Goal: a density of 5.521 g/cm³, with a tolerance of 0.100 g/cm³. Candidates: 15 crystals that contain oxygen. Method: PET-OMat-S in UPET 0.3.1, one crystal per run. Each candidate comes with a known mean atomic mass, as follows:

```json
[
  {"candidate": "HfNi2SnO6", "structure": "R3", "mean atomic mass (u)": 51},
  {"candidate": "BaZr2PbO6", "structure": "Amm2", "mean atomic mass (u)": 62},
  {"candidate": "K2TiMoO6", "structure": "P4/mmm", "mean atomic mass (u)": 32},
  {"candidate": "Mg3ZnSn2O8", "structure": "R-3m", "mean atomic mass (u)": 36},
  {"candidate": "CaTiO3", "structure": "Amm2", "mean atomic mass (u)": 27},
  {"candidate": "BaSrMgWO6", "structure": "F-43m", "mean atomic mass (u)": 53},
  {"candidate": "Cr2O3", "structure": "R-3c", "mean atomic mass (u)": 30},
  {"candidate": "SrCoNO2", "structure": "P4/mmm", "mean atomic mass (u)": 39},
  {"candidate": "TiV2WO8", "structure": "P2", "mean atomic mass (u)": 38},
  {"candidate": "CuWO4", "structure": "P-1", "mean atomic mass (u)": 52},
  {"candidate": "ZrGeO4", "structure": "P-4m2", "mean atomic mass (u)": 38},
  {"candidate": "CaSO4", "structure": "F-43m", "mean atomic mass (u)": 23},
  {"candidate": "ZrHf2SiO8", "structure": "Cm", "mean atomic mass (u)": 50},
  {"candidate": "SrCaTi2O6", "structure": "I-42m", "mean atomic mass (u)": 32},
  {"candidate": "Sr2TiPbO6", "structure": "P4mm", "mean atomic mass (u)": 53}
]
```

For crystals that contain oxygen, a higher mean atomic mass has mostly come with a higher density in earlier results, and the choice uses this. CaTiO3 comes first, with a density of 3.754 g/cm³. Below target, so SrCoNO2 is chosen for its higher mean atomic mass of 39 u. It yields 5.486 g/cm³. The search ends here, after two runs. This crystal is the one sought.